For BaCaHf2O6 (Pmm2), the pressure yielding a lattice parameter a of 4.0934 Å to within 0.0030 Å is sought. PBEsol calculations with GPAW 26.7.0 are used for this purpose. The search was confined to the discrete settings 0, 2, 4 and 6 GPa.

An initial run at 0 GPa yields 4.1152 Å. The current value was too high. Given that pressure usually shortens the lattice parameters, a run at 4 GPa was carried out, and 4.0843 Å was found. A straight line through the last two runs reaches the target at about 2.8 GPa. The nearest available setting, 2 GPa, gives 4.0994 Å. No setting meets the tolerance. The neighbouring settings 2 GPa and 4 GPa give results either side of the target of 4.0934 Å, but neither lies close enough. The nearer is 2 GPa, with 4.0994 Å, and a straight line between the two results reaches 4.0934 Å at about 2.8 GPa.